### A search among crystals that contain indium for a target maximum zone-centre phonon frequency without LO shift

The aim is to identify which of 11 crystals that contain indium has a maximum zone-centre phonon frequency without LO shift of 272 cm⁻¹, to within 20 cm⁻¹. The maximum zone-centre phonon frequency without LO shift is calculated with PET-OMAD-S in UPET 0.3.1, one candidate at a time.

For each candidate, the mean nearest-neighbour distance has been determined in previous calculations, as summarised in the table below.

| candidate | structure | mean nearest-neighbour distance (Å) |
|---|---|---|
| InB3P4 | R3m | 2.04 |
| InTlN2 | Cm | 2.18 |
| Ba3In2O5F2 | I4/mmm | 2.34 |
| AlGa4In3N8 | Pm | 1.97 |
| Cs2InAgCl6 | Fm-3m | 2.77 |
| HfInCu2 | Heusler | 2.74 |
| LiIn2Pd | Heusler | 2.82 |
| In2Ag2Te3S | C2 | 2.60 |
| Ga3In5N8 | P-4 | 2.02 |
| In5P3N2 | Imm2 | 2.31 |
| ZnInPS | R3m | 2.39 |

As earlier results for crystals that contain indium show, those with a larger mean nearest-neighbour distance mostly have a lower maximum zone-centre phonon frequency without LO shift, and this relationship informs the order in which candidates are examined. As the first candidate, AlGa4In3N8 is calculated, yielding a maximum zone-centre phonon frequency without LO shift of 754 cm⁻¹. This value is too high, so a crystal with a larger mean nearest-neighbour distance is considered next: HfInCu2, whose mean nearest-neighbour distance is 2.74 Å. It gives 171 cm⁻¹. Linear estimation from the two latest results indicates a mean nearest-neighbour distance of about 2.61 Å. Of those remaining, In2Ag2Te3S (2.60 Å) is the nearest, and it gives 278 cm⁻¹. This crystal is therefore the one that was sought, and the search ends after three runs.